For GaIn3O6 (R3), the strain along [0001] under uniaxial stress is adjusted until the density comes to 6.840 g/cm³, within 0.009 g/cm³. The density is calculated with PBE in Quantum ESPRESSO. Runs are available only at -2.4, -1.2, 0, +1.2 and +2.4 %.

At 0 %, the first run gives 6.880 g/cm³. So far the result is too high. Because stretching a crystal usually lowers its density, the search moved to +2.4 %. That run gave 6.794 g/cm³. The last two runs, joined by a straight line, point to about +1.1 %. The next run is at +1.2 %, the nearest setting. It gives 6.837 g/cm³. This value lies close enough to the target of 6.840 g/cm³. The search is complete.